# Which of the crystals of space group I-42d has the required minimum optical phonon frequency

Given 15 crystals of space group I-42d, we look for one whose minimum optical phonon frequency equals 43 cm⁻¹ within 4 cm⁻¹, calculating candidates one by one with PET-OMat-S in UPET.

For each candidate, the mean nearest-neighbour distance from earlier calculations is:

| candidate | mean nearest-neighbour distance (Å) |
|---|---|
| SnSe2 | 2.577 |
| Si2PbN4 | 1.813 |
| LiGaS2 | 2.340 |
| In2AsP | 2.610 |
| InCuSe2 | 2.496 |
| ZnGeN2 | 1.928 |
| NaInS2 | 2.568 |
| In2GeTe | 2.741 |
| AgInTe2 | 2.825 |
| MgZnSe2 | 2.517 |
| GeS2 | 2.250 |
| ScCuSe2 | 2.490 |
| CuBSe2 | 2.175 |
| BeGeP2 | 2.219 |
| AgGaS2 | 2.378 |

The choice is guided by a trend seen in earlier results for crystals of space group I-42d: a larger mean nearest-neighbour distance mostly comes with a lower minimum optical phonon frequency.

1. Start with ZnGeN2. The result is 162 cm⁻¹.
2. The result exceeds the target. We therefore choose AgInTe2, whose mean nearest-neighbour distance is larger (2.825 Å), and obtain 28 cm⁻¹.
3. A straight line through the last two results puts the target at a mean nearest-neighbour distance of about 2.725 Å. Of the remaining candidates, In2GeTe comes nearest (2.741 Å). It gives 41 cm⁻¹.

The result meets the target of 43 cm⁻¹, so this is the crystal that was looked for.